## Which of the films with (110) faces has the ionisation energy we want

The task is to find, among 13 films with (110) faces, a crystal with an ionisation energy of 5.997 eV, to within 0.090 eV, calculating one candidate at a time with PBE in VASP 6.6.1. The crystal structures were relaxed beforehand with LDA, and these calculations start from those structures. Earlier calculations provide the band gap for all of the candidates, collected in this table:

| candidate | crystal structure | film | band gap (eV) |
|---|---|---|---|
| Na2S(110) | antifluorite | 20.3 Å | 2.41 |
| Mg3Cd2O5(110) | – | 8 Å, Cd at the surface | 0.96 |
| Ge(110) | I4/mmm | 12.2 Å, H-capped | 0.58 |
| AlN(110) | zinc blende | 18.5 Å | 2.87 |
| AgGaS2(110) | I-42d | 5.9 Å | 1.73 |
| MgO(110) | – | 8 Å, Mg at the surface | 2.88 |
| MgV2O6(110) | C2/m | 12.7 Å | 2.54 |
| PbTe(110) | rock salt | 4.5 Å | 1.03 |
| InCuTe2(110) | I-42d | 4.3 Å | 1.00 |
| K2Se3(110) | Cmc2_1 | 17.9 Å | 0.87 |
| SnPb2TeSe2(110) | I4/mmm | 9.2 Å | 0.26 |
| Ga2S3(110) | Imm2 | 13.7 Å | 2.35 |
| Ta2O5(110) | Cmmm | 11.0 Å | 2.50 |

Among earlier results for films with (110) faces, those with a larger band gap mostly have a higher ionisation energy, so that is what guides the choice here.

The first candidate is Ga2S3(110), with an ionisation energy of 6.403 eV. We're above the target, so we pick AgGaS2(110), whose band gap of 1.73 eV is smaller. That gives 5.967 eV. So the search stops here, since this crystal is the one we were after, found after two runs.